Target: a change in volume per atom of -4.5 % ± 0.2 % for TiVGe2 (Pmmm), by adjusting the pressure. Calculations: PET-OMat-S, UPET. Settings available for runs: 1.5, 3, 4.5 and 6 GPa. Intermediate values are not covered.

A first run at 1.5 GPa yields -1.1 %.

4.5 GPa is tried next and gives -3.5 %. It was the only direction left, because the first run used an extreme setting and its value was too high.

A straight line through the two latest runs hits the target near 5.8 GPa, so the next run is at 6 GPa. It gives -4.5 %.

That is close enough to the target of -4.5 %, and no further runs are needed.